Strain along [110] under uniaxial stress as a handle on the density of ZrTiPb2O6 (P4mm)

The goal is a density of 7.497 g/cm³, within 0.009 g/cm³, for ZrTiPb2O6 (P4mm). The setting to adjust is the strain along [110] under uniaxial stress, and each run uses PBE in VASP. Runs can only be set up at the following settings: -3, -2, -1 and 0 %.

The first run, at 0 %, gives 7.557 g/cm³. Since the starting setting was an extreme one and its result came out too high, the search can only move in one direction. Trying −2 % gives 7.424 g/cm³. The last two runs, joined by a straight line, point to about −0.9 %. At −1 %, the nearest setting available, the result is 7.492 g/cm³. The target of 7.497 g/cm³ is now met within the tolerance, and the search is complete.